For CoAgO2 (R-3m), the mean nearest-neighbour distance depends on the thickness of a film with (11-20) faces. Using PET-MAD-S 1.6 in UPET, we search for the thickness of a film with (11-20) faces that gives 1.8989 Å, within 0.0003 Å. Consider only 4.3, 5.7, 7.1 and 8.5 Å, since runs at any other setting are not possible here.

Start with 4.3 Å. The result is 1.8982 Å. The first value is too low, and it was obtained at an end of the range. Only one direction is left. Setting 7.1 Å gives 1.9112 Å. The results at 4.3 Å and 7.1 Å bracket the target. A run at 5.7 Å follows and gives 1.8990 Å. This lies within the tolerance, and the search ends.